## Screening crystals that contain bromine for a chosen minimum direct gap

We seek a crystal among 11 crystals that contain bromine with a minimum direct gap of 3.24 eV, within 0.20 eV. The minimum direct gap is computed for one candidate at a time. The calculations use HSE06 in VASP. All structures had been relaxed with PBE before this step. The table below lists the known mean atomic mass of each candidate.

| candidate | structure | mean atomic mass (u) |
|---|---|---|
| KScPBr | R3m | 48.7 |
| KScBr4 | Cmmm | 67.3 |
| MgH4BrClO2 | Cm | 19.5 |
| Ag4Br3Cl | Pm-3m | 88.3 |
| K2PtBr6 | Fm-3m | 83.6 |
| CsAuBr3 | C2/m | 113.9 |
| TlBr | CsCl type | 142.1 |
| Rb2ScAgBr6 | Fm-3m | 80.3 |
| Li4BrCl3 | R-3m | 26.8 |
| Cs2SnI3Br3 | Fmm2 | 111.7 |
| Cs2Ge2I3Br3 | Pmmm | 103.1 |

Among crystals that contain bromine, a higher mean atomic mass mostly goes with a smaller minimum direct gap. Earlier results show this. We use it to pick the next candidate.

The first candidate is Cs2Ge2I3Br3. Its minimum direct gap comes out as 1.10 eV.

The value falls short of the target. We pick a lower mean atomic mass. KScPBr has 48.7 u and yields 3.13 eV.

This crystal fits. The search is complete after two runs.